We want to find the strain along [110] under uniaxial stress at which NiSi (P2_13) has a volume per atom of 11.54 Å³, give or take 0.01 Å³. To do so, we run calculations with PBE in SIESTA. The calculations can only be carried out at a fixed set of settings, namely -1.5, 0, +1.5 and +3 %.

A first calculation at 0 % yields 11.59 Å³. With the current result too high, physics offers a clear hint: stretching a crystal usually gives it more volume. Following that hint, the search moves to -1.5 %, which gives 11.54 Å³. With this, the target of 11.54 Å³ is met within the tolerance, and no further runs are needed.